The aim is to find the share of Al replaced by Ga that gives Sc4Al3InN8 (P2/m) a shear modulus of 156.2 GPa, to within 1.0 GPa. We run calculations with PBEsol in the unnamed code to find it. Only the following settings are possible for the runs: 0, 33.3, 66.7 and 100 %.

We start at 33.3 %. The result is 150.0 GPa. The result is too low. One run is not enough to show the direction. So we also run at 100 %, which gives 128.8 GPa.

Fitting a straight line to the last two runs, we expect the target at about 14 %. We run at 0 %, as close as we can get. The result is 156.3 GPa. So the target of 156.2 GPa is met within the tolerance. It took three runs.

Here are all the runs, from first to last.

| share replaced (%) | shear modulus (GPa) |
|---|---|
| 33.3 | 150.0 |
| 100 | 128.8 |
| 0 | 156.3 |